## Screening of crystals that contain sulfur by band gap

This section searches 9 crystals that contain sulfur for a band gap of 6.25 eV, with a tolerance of 0.20 eV. Each candidate is calculated in turn with HSE03 using VASP 6.6.1. The structures were taken from an earlier relaxation with PBEsol. Each candidate's mean atomic mass is known in advance and appears in the following table.

| candidate | mean atomic mass (u) |
|---|---|
| Pb7Se3S4 (R-3m) | 129.7 |
| PbS (rock salt) | 119.6 |
| ZnCuH4S2O10 (P-1) | 19.8 |
| CdHgS2 (R3m) | 94.3 |
| MgSc2S4 (spinel) | 34.6 |
| HfCrAgS4 (P2/m) | 66.7 |
| ZnH2SO5 (P-1) | 19.9 |
| Zn2TeS (P3m1) | 72.6 |
| BeSO4 (I-4) | 17.5 |

For crystals that contain sulfur, earlier results indicate that the mean atomic mass and the band gap mostly move in opposite directions: a higher mean atomic mass tends to accompany a smaller value of band gap. The choice of candidates follows this.

The search starts with Zn2TeS, whose band gap comes out as 1.09 eV. To raise the value, the next candidate is BeSO4, with a lower mean atomic mass of 17.5 u. Its result is 8.70 eV. A straight line through the last two results places the target at a mean atomic mass of about 35.2 u. Of the remaining candidates, MgSc2S4 comes closest with 34.6 u, and it gives 2.38 eV. A linear estimate from the last two results puts the target near a mean atomic mass of 24.1 u. The nearest remaining candidate is ZnH2SO5 (19.9 u), which yields 6.28 eV. This crystal matches the target 6.25 eV, so the search stops here after four runs.